Suppose we want the band gap of SnO (single layer) to be 4.252 eV, within 0.010 eV. At which biaxial strain in its plane does this happen? We find out through calculations with GLLB-SC, run in GPAW 26.7.0. It is important to know that the atomic positions and cell shapes came from an earlier relaxation with PBEsol. Only -1.6, -0.8, 0, +0.8 and +1.6 % are available as settings for the runs, and any answer must be chosen from among them.

At -1.6 %, the starting point of the search, the result is 4.037 eV.
Since the first run sat at the edge of the available settings and its value was too low, all remaining candidates lie on one side. Of these, -0.8 % comes next, and it gives 4.133 eV.
A straight line through the last two runs reaches the target at about +0.19 %. The nearest setting available is 0 %, and it gives 4.223 eV.
The value moved toward the target without reaching it, so we take a further step to +1.6 %. The result is 4.278 eV.
From a linear estimate based on the latest two runs, the target should be reached at about +0.84 %. We choose +0.8 % as the nearest setting and obtain 4.277 eV.
The search stops at this point because the target 4.252 eV falls between the results of the neighbouring settings 0 % and +0.8 %, and both lie outside the tolerance. The closer one is +0.8 %, giving 4.277 eV. Interpolating along a straight line between the two results places the target at about +0.43 %.